Finding the biaxial strain in the (001) plane that gives SrTiO3 (cubic perovskite) a set maximum zone-centre phonon frequency without LO shift

Find, with PBE in Quantum ESPRESSO 7.5, the biaxial strain in the (001) plane that gives SrTiO3 (cubic perovskite) a maximum zone-centre phonon frequency without LO shift of 532.29 cm⁻¹ within 1.00 cm⁻¹. The search is restricted to the settings -1, 0, +1 and +2 %.

First, at 0 %, the result is 512.29 cm⁻¹. This is too low. To find the direction, a second run at +2 % gives 510.41 cm⁻¹. Wrong direction, so the next run goes to the other side, at −1 %: 532.95 cm⁻¹. The target of 532.29 cm⁻¹ is met within the tolerance, and the search stops here. Interpolated, the value 532.29 cm⁻¹ itself lies at about −0.97 %.